I looked for a crystal among 10 crystals with the cubic perovskite structure with a minimum direct gap of 0.98 eV, give or take 0.10 eV. Each candidate was calculated in turn with PBEsol+D3 in GPAW. From earlier calculations I have the mean nearest-neighbour distance for every candidate:

| candidate | mean nearest-neighbour distance (Å) |
|---|---|
| CsPbF3 | 2.5859 |
| LaGaO3 | 2.1021 |
| CsZnCl3 | 2.6739 |
| CsCdCl3 | 2.8040 |
| LaInO3 | 2.2222 |
| CsPbI3 | 3.3554 |
| BaSnO3 | 2.2258 |
| CsGeBr3 | 2.9467 |
| CsPbCl3 | 3.0223 |
| LaAlO3 | 2.0381 |

Among crystals with the cubic perovskite structure, a larger mean nearest-neighbour distance has mostly gone with a smaller minimum direct gap in earlier results, so I let that guide which candidate to try.

The first candidate is LaInO3, and its minimum direct gap comes out as 2.22 eV. Above the target, so I went to a larger mean nearest-neighbour distance. CsCdCl3 (2.8040 Å) gives 2.33 eV. CsCdCl3 did not follow the rule of thumb and moved away from the target, so mean nearest-neighbour distance alone does not decide it. The search goes on. Since the result is above the target, I picked CsPbI3, with a larger mean nearest-neighbour distance of 3.3554 Å. Its result is 1.04 eV. With 1.04 eV, CsPbI3 reaches the target of 0.98 eV. I needed three runs.